## Finding the biaxial strain in the (0001) plane that gave CaZn2 (P6/mmm) a set Fermi velocity

Task: find the biaxial strain in the (0001) plane at which the Fermi velocity of CaZn2 (P6/mmm) reached 5.805 ×10⁵ m/s, within 0.030 ×10⁵ m/s. Calculations were run with PBE in SIESTA 5.4.2. Only the settings -2, -1, 0, +1 and +2 % were available for runs.

Run 1 was made at 0 % and gave 5.980 ×10⁵ m/s. Since the value was too high and one run gave no direction, the next run was placed at -2 %. Result: 6.218 ×10⁵ m/s. Since the last step had gone the wrong way, a run on the other side, at +2 %, was made next. It gave 5.657 ×10⁵ m/s. The last two results, joined by a straight line, put the target near +0.9 %. The next run was at +1 %, the closest available, and gave 5.800 ×10⁵ m/s. That met the target within the tolerance. The search was closed after four runs.

The full list of runs, in order of execution, is given below.

```
strain (%)  mean Fermi velocity (×10⁵ m/s)
0                                    5.980
-2                                   6.218
2                                    5.657
1                                    5.800
```